### The effective electron mass as a selection criterion for crystals that contain caesium

Target: an effective electron mass of 0.04 mₑ, within 0.01 mₑ, among 9 crystals that contain caesium. Method: PBEsol in PySCF, one candidate per run. Before these calculations, the crystal structures had been relaxed with r2SCAN.

The band gap of each candidate is known from earlier calculations and is listed in the table below.

| candidate | band gap (eV) |
|---|---|
| CsZnSb (P-6m2) | 0.3 |
| CsZnP (P-6m2) | 0.6 |
| CsCaIBr2 (P4/mmm) | 4.0 |
| CsAu3Te2 (P-3m1) | 2.0 |
| Cs2SnCl6 (Fm-3m) | 2.6 |
| CsAuBr3 (I4/mmm) | 0.6 |
| CsGeCl3 (cubic perovskite) | 0.7 |
| CsGeI3 (cubic perovskite) | 0.4 |
| CsPbI2Br (P4/mmm) | 1.2 |

Among crystals that contain caesium, a larger band gap has mostly gone together with a larger effective electron mass in earlier results. The search uses this as a guide.

Candidate 1 is CsAuBr3, giving 0.17 mₑ.

The value is too high. We move to a smaller band gap and take CsZnSb (0.3 eV), which gives 0.04 mₑ.

With this the search is complete. This crystal meets the target of 0.04 mₑ within the tolerance.